A target minimum direct gap of 1.314 eV for In2O3 (R-3c), within 0.009 eV, is approached by varying the strain along [0001] under uniaxial stress, with each run computed using PBE in VASP. The crystal structures had been relaxed beforehand with PBEsol. No settings other than -3, -1.5, 0, +1.5 and +3 % were available for the calculations.

The search is started at 0 %, where 1.276 eV is obtained. This falls short of the target, and with only one run available the direction of change is unknown. A run at -3 % gives 1.336 eV. Linear estimation based on the last two runs gives a setting of about -1.9 %. The run at -1.5 %, the closest available, results in 1.313 eV. With this value, the target of 1.314 eV is reached within the tolerance after three runs, and the search was stopped.

The following table gives all runs described above, in the sequence in which they were carried out.

```
strain (%)  minimum direct gap (eV)
0                             1.276
-3                            1.336
-1.5                          1.313
```